The search described below seeks the share of Mg replaced by Ca at which Mg3CdI2N2 (Cmm2) has a lattice parameter c of 6.673 Å, within 0.040 Å, with every run done with PBEsol in SIESTA. Runs are available at 0, 33.3, 66.7 and 100 % and at no other settings, which means the setting in question can only be one of these.

A first calculation at 66.7 % yields 6.755 Å. This is too high, and since one run alone does not show which way to go, a second run is made at 0 %, giving 6.277 Å. With the target enclosed by the runs at 0 % and 66.7 %, the calculation is repeated at 33.3 %, in between, yielding 6.660 Å. This lies within the tolerance, so the search ends here after three runs.